The search covers 10 crystals that contain iodine, and ends when a candidate with a band gap of 1.09 eV, within 0.20 eV, is found. Each WC calculation is done in FLEUR. These calculations start from structures that had already been relaxed with PBEsol. The candidates are listed below with their mean atomic mass, which is already known.

```
candidate     structure  mean atomic mass (u)
Na2IF            P4/mmm                 47.97
CuI         zinc blende                 95.22
Cs2SnI6           Fm-3m                127.33
Cs2SnI3Br3         Fmm2                111.66
K5ICl4             R-3m                 46.42
Cu4ICl3           P-43m                 60.93
Ca3AsI3           Pm-3m                 82.27
Li3ICl2          I4/mmm                 36.44
NaI           rock salt                 74.95
RbI           rock salt                106.18
```

Earlier results for crystals that contain iodine show that those with a higher mean atomic mass mostly have a smaller band gap, which guides the choice of candidate.

The first candidate is Li3ICl2, with a band gap of 4.43 eV.

This is too high, so a crystal with a higher mean atomic mass is tried next: CuI, whose mean atomic mass is 95.22 u. It gives 1.14 eV.

The search is complete after two runs, as this is the crystal sought.